At what biaxial strain in the (10-10) plane does Ag5Sn (R32) reach a volume per atom of 18.319 Å³, to within 0.040 Å³? I run vdW-DF-cx calculations in SIESTA to answer that. The available runs cover 0, +1.2, +2.4 and +3.6 %, with nothing in between.

The first run, at 0 %, gives 18.139 Å³. The value so far is too low. Since stretching a crystal usually gives it more volume, I move to +2.4 %, which gives 18.584 Å³. A straight line through the last two results points to about +1.0 %. I run +1.2 %, the closest setting available, and it gives 18.342 Å³. That is within the tolerance, and the search stops here.